Which of 8 crystals that contain cobalt has a volume per atom of 11.3 Å³, within 0.1 Å³? To find out, I calculated the volume per atom of the candidates one at a time with MACE-MPA-0 in MACE. Each candidate's mean atomic mass, known in advance, is given below:

```
candidate       structure  mean atomic mass (u)
FeCo3B4                Cm                    34
Al2CoNi4Si3          Amm2                    43
Fe2Co3Ag3            Pmmm                    77
NbCoGe       half-Heusler                    75
CrCoAsP              P3m1                    54
MnFeCoNi             P2/m                    57
Nb3Co5Ni3              Cm                    68
Co8Pd3Ir3            P3m1                    98
```

Earlier results for crystals that contain cobalt show that those with a higher mean atomic mass mostly have a larger volume per atom. I used this to guide the choice of candidates.

Starting with FeCo3B4, I obtained a volume per atom of 7.8 Å³. The result being too low, the next candidate was Nb3Co5Ni3, which has a higher mean atomic mass (68 u). It gave 12.6 Å³. The last two results, taken on a straight line, point to a mean atomic mass of about 59 u. With 57 u, MnFeCoNi comes nearest of the remaining candidates, and its result was 11.2 Å³. This crystal is therefore the one sought, found after three runs.